For SnPb2Se3 (I4/mmm), the volume per atom depends on the pressure. The search seeks a volume per atom of 27.62 Å³, within 0.09 Å³. The calculations use VASP with rSCAN. Runs can be made at 0, 1, 2 and 4 GPa only.

The first run, at 0 GPa, gives 28.60 Å³.

So far the value was too high. The search moved to 1 GPa because pressure lowers the volume per atom. This run gave 28.09 Å³.

A straight line through the last two runs reaches the target at about 1.9 GPa. The nearest available setting is 2 GPa. It gives 27.61 Å³.

The value is within the tolerance of the target, so the search stopped.